Calculations with MACE-MPA-0 in MACE determine the biaxial strain in the (0001) plane at which the density of VMoN2 (P-6m2) comes to 7.640 g/cm³, within 0.010 g/cm³. The available settings are limited to -1, 0, +1 and +2 %.

The search starts at -1 %, which gives 7.736 g/cm³. So far the value was too high. The next setting, +1 %, lies on the side indicated by the fact that stretching a crystal usually lowers its density. Its result was 7.543 g/cm³. A straight line through the last two runs reaches the target at about 0.0 %. The nearest available setting, 0 %, gives 7.637 g/cm³. This meets the target of 7.640 g/cm³ within the tolerance, and the search stops after three runs.